For HfSiO4 (P-6m2), the biaxial strain in the (0001) plane giving a birefringence of 0.0139, to within 0.0010, was sought through a series of calculations with PBEsol in VASP 6.6.1. The runs were restricted to the following settings: -4.5, -3, -1.5 and 0 %.

The run at 0 % came first and gave 0.0060. At the outermost setting, the first run had returned a value below the target. The search continued on the one remaining side with −3 %, which gave 0.0216. A straight line through the last two runs reached the target at about −1.5 %. The nearest available setting, −1.5 %, gave 0.0137. This met the tolerance, and the search stopped after three runs.

All runs were recorded in the table below, in the order in which they were carried out.

| strain (%) | birefringence, extraordinary less ordinary index |
|---|---|
| 0 | 0.0060 |
| −3 | 0.0216 |
| −1.5 | 0.0137 |